### Substitution energy of bismuth-doped crystals: selection of a candidate

The question is which of 11 bismuth-doped crystals has a substitution energy within 0.20 eV of 1.12 eV. r2SCAN+D3(BJ) calculations in VASP 6.6.1 are done for one candidate at a time. The following table gives the change in volume per atom of every candidate. These values come from earlier calculations.

```
candidate	crystal structure	defect	change in volume (%)
TaSe2	R3m	Bi-doped, cell of 24 atoms	0.92
TiS2	CdI2 type	Bi-doped, cell of 27 atoms	3.58
WMo3S8	Imm2	Bi-doped, cell of 24 atoms	5.49
WMo3Se2S6	Cm	Bi-doped, cell of 24 atoms	5.40
Sn4Se5S3	Cm	Bi-doped, cell of 24 atoms	1.26
Pt3TeSe5	P3m1	Bi-doped, cell of 36 atoms	2.72
Mo2SeS3	P-3m1	Bi-doped, cell of 36 atoms	1.08
TaWS4	P-6m2	Bi-doped, cell of 24 atoms	4.20
ZrHfTeSe3	P3m1	Bi-doped, cell of 24 atoms	-0.38
Sb2Te2Se	R-3m	Bi-doped, cell of 35 atoms	0.50
SnTeS	P3m1	Bi-doped, cell of 24 atoms	1.34
```

For bismuth-doped crystals, earlier results indicate that the substitution energy is mostly higher when the change in volume per atom is larger. This rule guided the next choice. For the first candidate, Bi-doped SnTeS, the result is 0.40 eV. Because the result is too low, Bi-doped Pt3TeSe5 is calculated next, as its change in volume per atom of 2.72 % is larger. It gives 1.09 eV. This is the crystal being searched for, and the search ends after two runs.